Using GPAW with PBEsol, we search for the biaxial strain in the (001) plane at which the density of Li2GePbS4 (I-4) equals 3.71 g/cm³ to within 0.01 g/cm³. Only the following settings can be computed: -3, -2, -1 and 0 %.

A first run at 0 % gives a value of 3.69 g/cm³. The result is too low. Physics helps with the next choice here: stretching a crystal usually lowers its density. Following this, we move to -1 %, which gives 3.71 g/cm³. This meets the target: at -1 % the value is 3.71 g/cm³, against the target of 3.71 g/cm³. The search took two runs.